The aim here is to find the biaxial strain in the (010) plane at which InNi2Bi (Pmn2_1) attains a density of 10.54 g/cm³, to within 0.01 g/cm³. The density is computed with PET-OMAD-S in UPET 0.3.1. Calculations are available only at the following settings: 0, +1.5, +3 and +4.5 %.

We begin at 0 %, where the calculation yields 10.79 g/cm³.

The current value is too high, and the physics offers a clear guide here: stretching a crystal usually lowers its density. Following this, the search turns to +3 %, where the value is 10.64 g/cm³.

A linear estimate from the last two results places the target near +5.0 %. We therefore run at +4.5 %, the closest available setting, and obtain 10.54 g/cm³.

With the result now inside the tolerance, the search ends. It required three runs in all.

The following table summarizes each of the runs described above, in order of execution.

| strain (%) | density (g/cm³) |
|---|---|
| 0 | 10.79 |
| 3 | 10.64 |
| 4.5 | 10.54 |